### Search for a target change in volume per atom among bismuth-doped crystals

Among 9 bismuth-doped crystals, one is sought whose change in volume per atom equals 0.462 % within 0.060 %. Each candidate is calculated in turn with LDA in CP2K 2026.2.

Values of the distance to the site's neighbours for the candidates are known from earlier calculations and are collected below.

```
candidate    crystal structure                      defect  mean distance to neighbours (Å)
Mo2TeSeS2                 P3m1  Bi-doped, cell of 24 atoms                            2.815
As2Te3                    R-3m  Bi-doped, cell of 35 atoms                            2.928
ZrMo3Te8                    Pm  Bi-doped, cell of 24 atoms                            2.902
Si2Ge3Sn                 I-4m2  Bi-doped, cell of 30 atoms                            2.676
Si5C3                       Pm  Bi-doped, cell of 32 atoms                            2.223
Al2AsP                      Pm  Bi-doped, cell of 48 atoms                            2.602
Sn3TeSe2                 P-3m1  Bi-doped, cell of 24 atoms                            3.057
TiMo3Te5Se3               P3m1  Bi-doped, cell of 36 atoms                            2.854
Sn2SbCl                   R-3m  Bi-doped, cell of 28 atoms                            3.062
```

Earlier results for bismuth-doped crystals indicate that the distance to the site's neighbours and the change in volume per atom mostly move in opposite directions. Candidates with a larger distance to the site's neighbours are therefore expected to have a smaller change in volume per atom.

1. The first candidate is Bi-doped Sn3TeSe2, whose change in volume per atom comes out as -0.257 %.
2. Because the last result is too low, the search moves to a crystal with a smaller distance to the site's neighbours, namely Bi-doped TiMo3Te5Se3 (2.854 Å). The result is 1.316 %.
3. Drawing a straight line through the two most recent results points to a distance to the site's neighbours near 2.964 Å. Among the crystals left, Bi-doped As2Te3, at 2.928 Å, is nearest, and its result is -0.613 %.
4. A straight line fitted to the previous two results reaches the target at a distance to the site's neighbours of about 2.887 Å. Of those not yet calculated, Bi-doped ZrMo3Te8 (2.902 Å) comes nearest and yields 0.478 %.

This crystal meets the target of 0.462 % within the tolerance, and the search ends after four runs.